Our goal is a band gap of 1.07 eV, within 0.09 eV, and the candidates are 14 crystals that contain phosphorus. Each is calculated separately with HSE06 using VASP. Before these calculations, the crystal structures had been relaxed with a different method, namely r2SCAN.

The following table gives the known mean atomic mass of each candidate.

| candidate | mean atomic mass (u) |
|---|---|
| In2BP3 (I-4m2) | 55.6 |
| Al3AsP2 (Imm2) | 36.3 |
| GaB2PN2 (P3m1) | 25.1 |
| Ga2SbAs2P (Imm2) | 73.7 |
| Zn4Sn4Sb2AsP5 (P1) | 75.6 |
| BaZrPI (R3m) | 96.6 |
| Cd2SiGeAs3P (P1) | 72.7 |
| CaAgP (P-62m) | 59.6 |
| Ga2InAsP2 (P3m1) | 65.2 |
| CsMg4P3 (P4/mmm) | 40.4 |
| AlGaAsP (R3m) | 50.7 |
| Sn2AsP (R3m) | 85.8 |
| In2AsP (Pm) | 83.9 |
| AlGa2AsP2 (I-4m2) | 50.5 |

In earlier results for crystals that contain phosphorus, a higher mean atomic mass has mostly been accompanied by a smaller band gap. We use this trend to decide which of the candidates to examine. The first candidate is Al3AsP2, and its band gap comes out as 2.17 eV. Because the last value is too high, the next candidate should have a higher mean atomic mass. Ga2InAsP2, at 65.2 u, is chosen and yields 1.08 eV. With that, the search is over, since this crystal matches the target within the tolerance after two runs.